This section searches for the share of Zr replaced by Ti that gives YZr2Hf (Pmm2) a volume per atom of 22.6 Å³, with a tolerance of 0.1 Å³. All runs use PBE, as implemented in Quantum ESPRESSO. The available settings are limited to 0, 25, 50, 75 and 100 %.

At 100 %, the first run yields 22.2 Å³. The value from the first run, at the end of the range, is too low. The search therefore continues on the one remaining side with 75 %, which yields 22.9 Å³. The results for 75 % and 100 %, two neighbouring settings, lie on either side of 22.6 Å³ and both miss the tolerance. The best available setting is 75 %, giving 22.9 Å³. By linear interpolation, the target corresponds to approximately 86 %.